The task is to find the biaxial strain in the (0001) plane at which Si9Ge (R3m) has a mean nearest-neighbour distance of 2.3476 Å, within 0.0010 Å. The runs use PET-OMAD-S in UPET. Results can be obtained for -2.25, -1.5, -0.75 and 0 %, and for no other settings.

The first run, at 0 %, gives 2.3546 Å. Known from physics: stretching a crystal usually moves its atoms apart. With the current value too high, the search moves to -1.5 % and obtains 2.3384 Å. The straight line through the last two points meets the target near -0.65 %. Next, then, is -0.75 %, with 2.3482 Å. The search therefore ends here, after three runs, with a result close enough to 2.3476 Å.